Suppose we need the mean nearest-neighbour distance of ScBO3 (R-3c) to be 1.59 Å, to within 0.02 Å. At which share of O replaced by S does that happen? Calculations with PBE in the unnamed code can tell us. In this tutorial, the only settings we can run are 0, 33.3, 66.7, 83.3 and 100 %.

Starting at 100 %, the result is 1.98 Å.

The first run already used a setting at the end of the range, and its value came out too high. That leaves only the settings on one side of it, so the next run uses 66.7 %. It gives 1.71 Å.

The last step went the right way but not far enough, so we go further, to 33.3 %. This gives 1.62 Å.

Since the last step helped but did not go far enough, we continue to 0 %, which yields 1.54 Å.

Since 0 % and 33.3 % are neighbouring settings and their results lie on opposite sides of 1.59 Å, there is nothing in between to try, and neither result is within the tolerance. The best we can report is 33.3 %, with 1.62 Å. Linear interpolation between the two gives about 21 % as the point where the target would be reached.